**GaInSeS (R3m): determination of the biaxial strain in the (0001) plane that yields a specified strain normal to the plane**

For GaInSeS (R3m), the biaxial strain in the (0001) plane was sought at which the strain normal to the plane equals 0.515 % to within 0.060 %, using MACE with MACE-MPA-0+D3(BJ). Runs can be carried out at -1.6, -0.8, +0.8 and +1.6 % and at no other settings.

The first run, at +1.6 %, gave −0.608 %. Because a crystal that is stretched in a plane usually gets thinner across it, a result that is too low indicates on which side the next setting lies. −0.8 % was therefore run, giving 0.265 %. From a straight line through the last two points, the target is expected at approximately −1.49 %, so the nearest available setting, −1.6 %, was used next, giving 0.513 %. The target of 0.515 % is thereby met within the tolerance, and the search was stopped.